Search over share of N replaced by C for a target mean nearest-neighbour distance of ZrN (rock salt)

At which share of N replaced by C does the mean nearest-neighbour distance of ZrN (rock salt) come to 2.338 Å, within 0.003 Å? Runs with PET-OMat-S in UPET were made to find out. The set of settings was fixed in advance at 0, 25, 50, 75 and 100 %, so runs could be made at these values only.

The first run, at 50 %, gave 2.325 Å.

The value was too low. With only one run, the direction was unknown, so a second run followed at 100 %, giving 2.355 Å.

A linear estimate from the last two runs put the target at about 72 %. The run was made at 75 %, the nearest available, and gave 2.340 Å.

The value lay within the tolerance, which ended the search.

The table below records every run in the order in which it was carried out.

```
share replaced (%)	mean nearest-neighbour distance (Å)
50	2.325
100	2.355
75	2.340
```